The goal is the biaxial strain in the (001) plane at which K2Te (antifluorite) has an in-plane stress of -0.276 GPa, to within 0.050 GPa. Runs use PET-MAD-S 1.6 in UPET 0.3.1. The calculations can be run at -2, -1, +1 and +2 % and at no other settings.

Starting at -2 %, the result is -0.575 GPa.

The value so far is too low. Since more stretching needs more tensile stress, the next setting is -1 %, which gives -0.288 GPa. This matches the target of -0.276 GPa within tolerance. The search stops after two runs.